### Targeting a given formation energy within crystals that contain zinc

The question is which of 12 crystals that contain zinc has a formation energy of -1.21 eV/atom, within 0.05 eV/atom. The formation energy is calculated with PBE+D3 in SIESTA 5.4.2, one candidate at a time.

The following table collects the volume per atom of each candidate from earlier calculations.

```
candidate    structure  volume per atom (Å³)
ZnCdTe2           P3m1                 32.06
ZnSnO3             R-3                 11.87
ZnS             P6_3mc                 19.87
Mg5ZnS6         P4/mmm                 17.57
Zn3Cd4Te6Se         Cm                 31.47
MgZnCd2Te4      P222_1                 33.12
MgZnGe2O6           R3                 10.22
MgZnSe2            R3m                 24.83
Zn3CdP8           C222                 19.55
MgZnTe2           P3m1                 31.51
HgZnTe2           P3m1                 32.26
Mg5ZnSe6        P4/mmm                 20.35
```

Earlier results for crystals that contain zinc show that those with a larger volume per atom mostly have a higher formation energy, and this guides the choice of candidates.

1. First, MgZnCd2Te4 is calculated, giving a formation energy of -0.46 eV/atom.
2. Since the result exceeds the target, the next choice is MgZnSe2, whose volume per atom of 24.83 Å³ is smaller. It yields -0.95 eV/atom.
3. From a linear estimate, the target should correspond to a volume per atom of about 20.43 Å³. Next is Mg5ZnSe6, whose volume per atom of 20.35 Å³ is nearest to that, giving -1.21 eV/atom.

This is the crystal that matches -1.21 eV/atom, found after three runs.